Which of 8 crystals that contain aluminium has an effective hole mass of 3.06 mₑ, within 0.10 mₑ? We calculate the effective hole mass with r2SCAN in GPAW, one candidate at a time. The crystal structures had been relaxed beforehand with PBEsol. Here are the values of minimum direct gap for the candidates, known from earlier calculations.

```
candidate         minimum direct gap (eV)
Al2B2AsP3 (Amm2)                      0.8
AlGaS3 (Pmn2_1)                       2.0
AlIn3As2P2 (Cm)                       1.1
AlGa2InSb4 (Pm)                       0.7
Al3As2P (Imm2)                        1.9
LuAl2GaO6 (R3)                        4.8
Al3GaSb4 (I-42m)                      1.4
TaAlO4 (I-4m2)                        3.0
```

When choosing among crystals that contain aluminium, it helps that a larger minimum direct gap has mostly gone with a larger effective hole mass in earlier results for such crystals. We let this guide the search.

1. First up is AlGa2InSb4. Its effective hole mass is 0.10 mₑ.
2. The value lies below the target, so we turn to LuAl2GaO6, whose minimum direct gap of 4.8 eV is larger. It comes out at 3.09 mₑ.

This crystal matches the target of 3.06 mₑ, so the search ends after two runs.